A target formation energy among crystals of space group C2/m

Among 11 crystals of space group C2/m, which one has a formation energy of -2.266 eV/atom, within 0.090 eV/atom? We calculate the formation energy one candidate at a time with LDA in SIESTA 5.4.2.

Here is the mean nearest-neighbour distance for each candidate, taken from earlier calculations:

```
candidate  mean nearest-neighbour distance (Å)
TaIr5                                     2.70
RhAsSe3                                   2.48
Hf2In2O7                                  1.98
Al4NiCu                                   2.57
Pb4TeSeS2                                 2.99
Ge2OF5                                    1.84
Cd2HgF6                                   2.30
B3AsN2                                    1.57
Hf3CN2                                    2.24
TaPtSe2S2                                 2.46
Sc2AlN3                                   2.11
```

What guides the choice is a trend in earlier results for crystals of space group C2/m: where the mean nearest-neighbour distance is larger, the formation energy is mostly higher too.

1. We start with Ge2OF5, and its formation energy comes out as -2.416 eV/atom.
2. The value is too low. The next choice is therefore Hf2In2O7, which has a larger mean nearest-neighbour distance of 1.98 Å, and its result is -2.825 eV/atom.
3. The result for Hf2In2O7 moved away from the target, against the rule of thumb, so the mean nearest-neighbour distance isn't the whole story. Still, the search goes on. We're below the target, so we pick Hf3CN2, whose mean nearest-neighbour distance of 2.24 Å is larger. That gives -2.020 eV/atom.
4. Following a straight line through the last two results lands at a mean nearest-neighbour distance near 2.16 Å. Sc2AlN3, at 2.11 Å, is the nearest remaining match, and it gives -2.218 eV/atom.

That settles it: this crystal is the one we were looking for.